Search among crystals that contain lithium for a given band gap

Which of the 8 crystals that contain lithium reaches a band gap of 1.45 eV, within 0.08 eV? To answer this, LDA calculations in GPAW are run for one candidate at a time. Relaxation of the crystal structures had been done beforehand with r2SCAN.

Known in advance, the mean atomic mass of the candidates is shown below.

| candidate | mean atomic mass (u) |
|---|---|
| LiGa2Cd (P2/m) | 65 |
| LiVPO5 (Aem2) | 21 |
| LiLaTi2O6 (P4/mmm) | 34 |
| Li2ZrTeO6 (R3) | 33 |
| Li2ScAsS4 (C2/m) | 33 |
| LiAuSn2 (P-3m1) | 110 |
| Li2ScBiS4 (C2/m) | 50 |
| Li2ScSbS4 (C2/m) | 39 |

Among crystals that contain lithium, a higher mean atomic mass has mostly gone with a smaller band gap in earlier results. The choice of candidates follows this trend.

1. A first calculation, for LiLaTi2O6, yields a band gap of 1.95 eV.
2. With the result too high, Li2ScBiS4 is chosen for its higher mean atomic mass of 50 u. It yields 1.47 eV.

Here the search stops, since this crystal meets the target within the tolerance.